### Search over biaxial strain in the (0001) plane for a prescribed volume per atom in C (P6_3/mmc)

Target: a volume per atom of 8.68 Å³ (tolerance 0.03 Å³) for C (P6_3/mmc), adjusted through the biaxial strain in the (0001) plane. Method: LDA, Quantum ESPRESSO 7.5. Within this data set, the setting takes the values 0, +1, +2 and +3 % only.

A first run was made at 0 %. It gives 8.47 Å³. It is known that stretching a crystal usually gives it more volume. As the value so far is too low, the next run used +2 % and yielded 8.85 Å³. A linear estimate based on the last two runs gives about +1.1 %. Of the available settings, +1 % is closest. It yields 8.66 Å³. This value lies within the tolerance of the target, and the search stops here.